The aim is to find which of 8 crystals of space group Immm has an effective hole mass of 0.52 mₑ, within 0.04 mₑ. The effective hole mass is calculated for one candidate at a time with PBEsol in VASP 6.6.1. Earlier calculations provide the band gap of each candidate, as listed below.

| candidate | band gap (eV) |
|---|---|
| Ga4InN5 | 0.339 |
| TiSn3O8 | 1.821 |
| Mg2MnSe3 | 0.925 |
| Cs2PtS2 | 1.129 |
| HfSn3O8 | 1.669 |
| Si3GeSn4O16 | 1.753 |
| AlGa2N3 | 1.282 |
| ZrSn3O8 | 1.696 |

The next candidate was chosen using a trend from earlier results for crystals of space group Immm: a larger band gap mostly goes with a larger effective hole mass.

The first calculation, for ZrSn3O8, gives 1.59 mₑ.

This is too high, so a crystal with a smaller band gap is next: Mg2MnSe3, whose band gap is 0.925 eV. It gives 0.50 mₑ.

This is within the tolerance, and the search ended after two runs with this crystal.